**Finding the share of In replaced by Al at which In4As3P (Pm) reaches a target mean nearest-neighbour distance**

The question here is at which share of In replaced by Al the mean nearest-neighbour distance of In4As3P (Pm) reaches 2.481 Å, within 0.008 Å. Calculations with PBEsol in the unnamed code are used to answer it. Only the settings 0, 25, 50, 75 and 100 % were available for the runs.

At 100 %, the first run yields 2.414 Å. Because the opening run already used the outermost setting and came out too low, the search could move in one direction only. The next run used 50 %, with the result 2.467 Å. Moving on in the same direction, the next run is at 25 % and gives 2.506 Å. The search ends without a match. Between 25 % and 50 %, which are neighbours among the available settings, the result passes the target of 2.481 Å, yet both values stay outside the tolerance. Of the two, 50 % comes closest, at 2.467 Å, and linear interpolation places the target near 41 %.

For reference, every run discussed in this section is collected in the following table in chronological order.

```
share replaced (%),mean nearest-neighbour distance (Å)
100,2.414
50,2.467
25,2.506
```